Calculations with PET-MAD-S 1.6 in UPET 0.3.1 are used to identify, among 10 crystals of space group R3m, a crystal with a basal-plane lattice thermal conductivity at 300 K of 12.4 W/(m K), within 1.0 W/(m K). Candidates are taken one at a time.

The candidates and their Debye temperatures, taken from earlier calculations, are as follows.

| candidate | elastic Debye temperature (K) |
|---|---|
| Al3B2As3P2 | 517 |
| GeTe | 219 |
| Al7Sb6As | 283 |
| InSiP | 349 |
| Ga7Sb6As | 258 |
| Zn5Cd2S7 | 295 |
| Al5Sb3P2 | 335 |
| Al3In2As3P2 | 337 |
| InAlSb2 | 222 |
| CuGeAsTe | 237 |

In selecting candidates, use was made of the observation that crystals of space group R3m with a higher Debye temperature mostly have a higher basal-plane lattice thermal conductivity at 300 K, according to earlier results.

1. The first calculation, for Al3B2As3P2, yields a basal-plane lattice thermal conductivity at 300 K of 36.6 W/(m K).
2. Since the result is too high, Al5Sb3P2 is chosen next for its lower Debye temperature of 335 K. Its calculated value is 27.9 W/(m K).
3. To lower the result, a candidate with a lower Debye temperature is selected: GeTe (219 K), giving 5.0 W/(m K).
4. A linear estimate based on the two most recent results suggests a Debye temperature near 256 K. Calculated next is Ga7Sb6As, the nearest remaining at 258 K, giving 23.5 W/(m K).
5. The straight line through the two latest results indicates a Debye temperature of about 235 K. Among those left, CuGeAsTe, at 237 K, is nearest. It yields 12.9 W/(m K).

Its value lies within the tolerance, and it is thus the crystal sought.